Here the search runs over 10 crystals of space group P3_221, seeking a band gap of 7.812 eV within 0.200 eV. We compute one candidate at a time, with HSE06@PBE in GPAW 26.7.0. Structural relaxation was carried out earlier with PBEsol and not repeated for these calculations. We already have the mean atomic mass for all candidates. These values are listed here.

| candidate | mean atomic mass (u) |
|---|---|
| HfO2 | 70.16 |
| HgTe | 164.09 |
| SiO2 | 20.03 |
| SnO2 | 50.24 |
| SiS2 | 30.74 |
| AlBiO4 | 49.99 |
| AlAsO4 | 27.65 |
| AlNO4 | 17.50 |
| CO2 | 14.67 |
| AlSbO4 | 35.46 |

We choose with a rule drawn from earlier results for crystals of space group P3_221: a higher mean atomic mass mostly means a smaller band gap.

We calculate CO2 first and obtain 8.557 eV. To bring the value down, we pick AlAsO4, whose mean atomic mass of 27.65 u is higher. This yields 5.999 eV. The linear estimate from the last two results places the target near a mean atomic mass of 18.45 u. The closest remaining candidate is AlNO4, at 17.50 u, which yields 7.770 eV. This is the crystal we were looking for, and the search ends here.